The goal is the share of F replaced by Cl at which AlF3 (ReO3 type) has a band gap of 3.32 eV, to within 0.40 eV. Each run uses r2SCAN in VASP 6.6.1. Calculations can be done for 0, 16.7, 50, 83.3 and 100 % and for no other setting.

We start at 0 % and get 8.67 eV.

The result is too high, and the first run sat at the edge of the range. So only one direction is left. Running 50 % gives 3.14 eV.

The target is 3.32 eV, and this result lies within the tolerance. We stop here.